Screening films with (0001) faces that contain oxygen by electron affinity

The aim is to find, among 8 films with (0001) faces that contain oxygen, one whose electron affinity is 4.61 eV within 0.10 eV. Candidates are done one at a time, with LAK in VASP. All calculations start from structures relaxed with PBEsol.

Earlier calculations provide the band gap of every candidate. The table shows them.

```
candidate      crystal structure                     film  band gap (eV)
SnO2(0001)                P3_221                   10.4 Å            2.3
YOF(0001)                   R-3m                   18.8 Å            5.3
GeO2(0001)                P3_121                    9.5 Å            4.3
Al2O3(0001)                 R-3c                    8.7 Å            5.6
Gd2SO2(0001)                   –   12 Å, S at the surface            2.6
Si2SeO3(0001)                  –   7 Å, Se at the surface            2.9
Si2SO3(0001)                   –    7 Å, S at the surface            3.5
Gd2SeO2(0001)                  –  12 Å, Se at the surface            1.4
```

Earlier results on films with (0001) faces that contain oxygen give a trend. Where the band gap is larger, the electron affinity is mostly smaller. The choice of candidate follows it.

The first candidate is Al2O3(0001). Its electron affinity comes out at 1.52 eV. The result lies below the target. Next is Gd2SO2(0001), with a smaller band gap of 2.6 eV. It gives 5.20 eV. A straight line through the last two results reaches the target at a band gap near 3.1 eV. The closest candidate still left is Si2SeO3(0001) (2.9 eV), which gives 3.87 eV. The search ends without a match. The results so far and the rule behind the search put the wanted band gap between 2.6 eV and 2.9 eV. No untried candidate falls in that range. The closest result was for Gd2SO2(0001), at 5.20 eV.